The task: find the biaxial strain in the (010) plane at which the band gap of SiGe3O8 (P2/m) comes to 2.031 eV, within 0.020 eV. The runs use PBEsol in GPAW. Each run must use one of the listed settings. These are 0, +0.8, +1.6 and +2.4 %.

The search begins at 0 %, with a result of 2.073 eV. The first run used the setting at one end of the range. Its result was too high. Only settings on one side remain, so +0.8 % comes next. It gives 1.987 eV. At this point the search stops. Neither 0 % nor +0.8 % is within the tolerance, although 2.031 eV lies between their results. The two are neighbours. Closest is 0 %, with 2.073 eV. Interpolating linearly gives about +0.39 % for the target.